We wish to identify which of 8 films that contain platinum comes within 0.090 μB of a maximum atomic spin moment of 0.567 μB. Each candidate is calculated separately in VASP 6.6.1 with LDA. Before these calculations were made, the structures were relaxed with PBE.

We start from earlier calculations, which provide the density of states near the Fermi level of each candidate. The following table summarizes them.

| candidate | crystal structure | film | DOS within 0.2 eV of the Fermi level (states/eV per atom) |
|---|---|---|---|
| VPt3(111) | Cu3Au type | 6.8 Å | 1.30 |
| NiPt(100) | – | 9 Å, Pt at the surface | 1.85 |
| Ni2CuPt(100) | – | 9 Å, Cu at the surface | 1.53 |
| Ni3Pt(111) | Cu3Au type | 8.4 Å | 1.91 |
| MnFeCoPt(110) | P4mm | 8.2 Å | 0.83 |
| Ni2PdPt(100) | – | 9 Å, Pd at the surface | 1.78 |
| Ni2PtRu(100) | – | 9 Å, Ru at the surface | 1.98 |
| Fe2CoPt(010) | Immm | 6.4 Å | 1.17 |

It helps to know a trend seen in earlier results for films that contain platinum: a higher density of states near the Fermi level usually comes with a smaller maximum atomic spin moment. We rely on this trend when picking candidates. The first candidate is Ni3Pt(111), with a calculated maximum atomic spin moment of 0.687 μB. We are above the target, so we look for a higher density of states near the Fermi level. The choice falls on Ni2PtRu(100), with 1.98 states/eV per atom, which gives 0.600 μB. This crystal therefore meets the target of 0.567 μB, and the search is complete. It took two runs.